# Screening crystals of three elements by maximum zone-centre phonon frequency without LO shift

I look for a maximum zone-centre phonon frequency without LO shift of 697.7 cm⁻¹, within 20.0 cm⁻¹, among 10 crystals of three elements. The calculations are done with PBEsol in VASP, one crystal at a time. Here is the volume per atom of each candidate, as found in earlier calculations.

| candidate | volume per atom (Å³) |
|---|---|
| Ge2TeS (Pm) | 24.0 |
| Nb3AlCu2 (P4/mmm) | 15.1 |
| Al2InP3 (P3m1) | 22.0 |
| AgWO3 (cubic perovskite) | 11.8 |
| NaZn2Ge2 (I4/mmm) | 18.7 |
| Tl2MoO6 (P-31m) | 12.8 |
| Sc3C2Br (P-3m1) | 15.4 |
| NbTlF8 (Amm2) | 13.7 |
| NiRuMo6 (Pm-3) | 14.6 |
| CaWO3 (cubic perovskite) | 12.2 |

Earlier results tell me that, for crystals of three elements, the maximum zone-centre phonon frequency without LO shift mostly goes down when the volume per atom goes up. This guides which candidate I try next.

The first candidate is Tl2MoO6. It gives 749.5 cm⁻¹.

Since the value lies above the target, I choose a crystal with a larger volume per atom. This is NbTlF8 (13.7 Å³), which gives 709.3 cm⁻¹.

This is close enough to the target of 697.7 cm⁻¹, so I stop here with this crystal after two runs.